Density of states near the Fermi level of AlPd (CsCl type) as a function of thickness of a film with (110) faces

We look for the thickness of a film with (110) faces at which AlPd (CsCl type) has a density of states near the Fermi level of 0.440 states/eV per atom, within 0.007 states/eV per atom. The runs use PBEsol in GPAW 26.7.0. The structures used here are those relaxed with PBE. The calculations are restricted to the settings 4.4, 6.5, 8.7 and 10.9 Å.

A first calculation at 4.4 Å returns 0.497 states/eV per atom. The first run lies at a limit of the range, and its result is too high. Only one direction is left. The run at 6.5 Å gives 0.444 states/eV per atom. The result lies within the tolerance, and the search stops here, after two runs.